Which of 16 crystals that contain phosphorus has a transverse speed of sound of 3.5 km/s, to within 0.1 km/s? Candidates are calculated one after another with PET-MAD-S 1.6 in UPET 0.3.1. For each candidate, the mean nearest-neighbour distance is available from earlier work and appears in the table below.

| candidate | mean nearest-neighbour distance (Å) |
|---|---|
| Al4As3P (Cm) | 2.419 |
| BeSnP2 (I-42d) | 2.280 |
| Li2Zn2SbP (P-4m2) | 2.551 |
| AlGa2In3Sb4P2 (C2) | 2.581 |
| CuPSe (Pnma) | 2.220 |
| In5SbP4 (Imm2) | 2.582 |
| Al3In2Sb2P3 (Cm) | 2.478 |
| AlInSbP (Pmm2) | 2.526 |
| Ga2PN (P-4m2) | 2.105 |
| GaIn5P6 (P3m1) | 2.504 |
| Al5SbAs3P (Cm) | 2.453 |
| AlGaIn2P4 (Cm) | 2.409 |
| NbVP2 (Imm2) | 2.441 |
| GaAlP2 (Pmn2_1) | 2.365 |
| In4B3P7 (R3m) | 2.201 |
| AlB3Sb2P2 (Amm2) | 2.127 |

For crystals that contain phosphorus, previous results show a tendency for the transverse speed of sound to be lower where the mean nearest-neighbour distance is larger. This is used to guide the search. The search begins with AlGa2In3Sb4P2, for which the calculated transverse speed of sound is 2.3 km/s. With the value too low, BeSnP2 is chosen next for its smaller mean nearest-neighbour distance of 2.280 Å. The calculation returns 3.5 km/s. This crystal therefore meets the target of 3.5 km/s within the tolerance and is the one sought.